Films with (11-20) faces: screening for a target surface energy

This entry records a search among 11 films with (11-20) faces for one with a surface energy of 2.391 J/m², to within 0.090 J/m². Candidates are calculated one after another using PET-OMat-S in UPET. The mean nearest-neighbour distance of each candidate is known from earlier calculations and is listed below.

```
candidate        crystal structure   film  mean nearest-neighbour distance (Å)
HfTaN2(11-20)                P-6m2  9.1 Å                               2.1389
ZrS(11-20)                 WC type  6.9 Å                               2.5780
Ti3NbN4(11-20)                R-3m  6.0 Å                               2.0073
CdPbTeSe(11-20)                R3m  8.5 Å                               2.7095
AuSnBi(11-20)                 P3m1  4.2 Å                               2.8009
CoPt(11-20)                   R-3m  4.1 Å                               2.5295
NiPd(11-20)                   R-3m  5.4 Å                               2.4998
InBBiAs(11-20)                 R3m  8.3 Å                               2.2822
TiTaC(11-20)                   R3m  6.2 Å                               2.0737
HgCdSe2(11-20)                P3m1  4.4 Å                               2.6031
Ti(11-20)                      hcp  4.4 Å                               2.7099
```

Previous results for films with (11-20) faces point to an opposing tendency, namely that a larger mean nearest-neighbour distance mostly accompanies a lower surface energy. This informs the choice. The first calculation, for NiPd(11-20), yielded 1.765 J/m². Too low. Following the rule of thumb, InBBiAs(11-20) was chosen next for its smaller mean nearest-neighbour distance of 2.2822 Å, and it gave 0.368 J/m². The rule of thumb did not hold for InBBiAs(11-20), whose result lies further from the target. The mean nearest-neighbour distance alone is not decisive, so the search proceeds. As the value is too low, the search moved to a smaller mean nearest-neighbour distance, choosing Ti3NbN4(11-20) (2.0073 Å). The calculation gave 2.407 J/m². This identifies the crystal in question, and no further candidates were examined.